This search looks among 13 crystals that contain germanium for one with a formation energy of -0.911 eV/atom, within 0.060 eV/atom. Candidates are calculated one by one with optB88-vdW in SIESTA.

Earlier calculations give the volume per atom of each candidate. The table lists these values.

| candidate | volume per atom (Å³) |
|---|---|
| Ba2SiGeN4 (I-4) | 15.58 |
| GeBi4Te7 (P-3m1) | 34.30 |
| Si2GeN4 (Pm) | 11.44 |
| WMoSi2Ge2 (P4/mmm) | 14.85 |
| GeSnSe2 (Cmc2_1) | 27.28 |
| Mg2SiGeN4 (Pc) | 11.58 |
| Al2GeSe (I-42d) | 24.92 |
| La3In4Ge (I4/mcm) | 28.87 |
| GeSb4Te7 (P-3m1) | 32.71 |
| MgGe2SnO5 (P3m1) | 14.99 |
| GeSn2N4 (Pm) | 15.52 |
| ZrGePb2N4 (Cm) | 17.18 |
| ZrGeO4 (I4_1/a) | 10.80 |

Earlier results for crystals that contain germanium show a trend. Those with a larger volume per atom mostly have a higher formation energy. We use this to guide the choice. The first candidate is WMoSi2Ge2. Its formation energy comes out at -0.058 eV/atom. The result is above the target. The next choice is Si2GeN4, with a smaller volume per atom of 11.44 Å³. It gives -0.919 eV/atom. This crystal is the one we looked for. The search ends here.